# Finding the strain along [001] under uniaxial stress that gives Si3GeO8 (C2/m) the volume per atom we want

At what strain along [001] under uniaxial stress does the volume per atom of Si3GeO8 (C2/m) reach 8.46 Å³, to within 0.01 Å³? In this example we answer that question with SevenNet-l3i5 calculations in SevenNet 0.13.0. Each calculation has to use one of the settings listed here: -1, 0, +1 and +2 %.

The first run, at 0 %, gives 8.39 Å³. With the value currently too low, we can use the fact that stretching a crystal usually gives it more volume. This points us to +2 %, which gives 8.46 Å³. This is within the tolerance, so the search ends here.